The biaxial strain in the (0001) plane required for ScMn2Sb2 (P-3m1) to have an in-plane stress of 0.9 GPa, within a tolerance of 0.1 GPa, is found through a series of MACE-MPA-0 calculations in MACE. Calculations are available only at the settings -2.4, -1.2, +1.2 and +2.4 %.

The opening run is made at −2.4 % and gives −1.8 GPa.
Physical reasoning fixes the next step. The present value is too low, and more stretching needs more tensile stress, so the search continues with −1.2 %, giving −0.9 GPa.
By a linear estimate through the last two points, the target lies at about +1.2 %. The next run therefore uses +1.2 % and gives 0.6 GPa.
Because the previous step fell short, the setting is advanced to +2.4 %. The result is 0.8 GPa.
The target of 0.9 GPa is thereby met within the tolerance, and the search ends after four runs.